Which of 11 crystals of three elements has a formation energy of -0.429 eV/atom, within 0.100 eV/atom, is settled here by calculating the candidates one after another with PBE in VASP. From earlier calculations, the mean nearest-neighbour distance is available for every candidate. These values appear in the table that follows.

```
candidate,structure,mean nearest-neighbour distance (Å)
ZnCdSi,P-6m2,2.6217
YCoO3,R3c,1.9860
Mg5HgO6,P2/m,2.1360
WCS,C2/m,2.0745
Ta3VS10,P4mm,2.2937
ScIn3N4,P-43m,2.1413
NaHO,Cmcm,1.4259
AlCoNi,half-Heusler,2.3762
CdSn3O4,Cm,2.1610
Al5InSb6,P31m,2.7082
CrMoB2,I4_1md,2.0307
```

Earlier results for crystals of three elements show that those with a larger mean nearest-neighbour distance mostly have a higher formation energy. This guides the choice among the candidates.

First, WCS is calculated, giving a formation energy of 0.281 eV/atom.

The result is too high, so the next candidate should have a smaller mean nearest-neighbour distance: YCoO3, at 1.9860 Å, which gives -2.263 eV/atom.

Linear estimation from the last two results gives a mean nearest-neighbour distance of about 2.0498 Å. Of the remaining crystals, CrMoB2, at 2.0307 Å, lies nearest, and it yields -0.491 eV/atom.

With this result inside the tolerance, the search among crystals ends after three runs.